Finding the biaxial strain in the (001) plane that gives Al2Ga2SbN3 (Pm) the wanted density

We're searching for the biaxial strain in the (001) plane that gives Al2Ga2SbN3 (Pm) a density of 5.158 g/cm³, plus or minus 0.007 g/cm³, by running PBEsol in VASP 6.6.1 at several settings. Runs exist for -2.25, -1.5, -0.75 and 0 %. Those are the only settings we can pick from.

We start at 0 % and get 5.064 g/cm³.

The current value is too low. It is known that stretching a crystal usually lowers its density. Following that, the next setting is -0.75 %, with a result of 5.107 g/cm³.

A straight line through the last two results hits the target at roughly -1.64 %. The nearest setting to that is -1.5 %, which gives 5.154 g/cm³.

Since this is within the tolerance of the target value, there is no need for another run.